The target is a density of 8.876 g/cm³ ± 0.100 g/cm³. Among 10 crystals of space group P-3m1, candidates are calculated one by one using rSCAN (VASP 6.6.1). Known values of mean atomic mass for all candidates are as follows.

\begin{tabular}{lr}
\hline
candidate & mean atomic mass (u) \\
\hline
Ba3Zr2SnO9 & 57 \\
Sc2InN3 & 41 \\
VMoC2 & 43 \\
YGa2N3 & 45 \\
Sc2AlN3 & 26 \\
YSc2N3 & 37 \\
Y2AlN3 & 41 \\
MgAl2C2 & 20 \\
PdPtTe4 & 135 \\
Sc2GaN3 & 34 \\
\hline
\end{tabular}

Earlier results for crystals of space group P-3m1 show that a higher mean atomic mass mostly accompanies a higher density. This trend guides the choice of candidates. For Y2AlN3, the first candidate, the calculated density is 5.487 g/cm³. The value falls short of the target. PdPtTe4, whose mean atomic mass is higher at 135 u, is calculated next. It gives 8.806 g/cm³. This crystal is therefore identified as the one sought, and no further candidates are examined.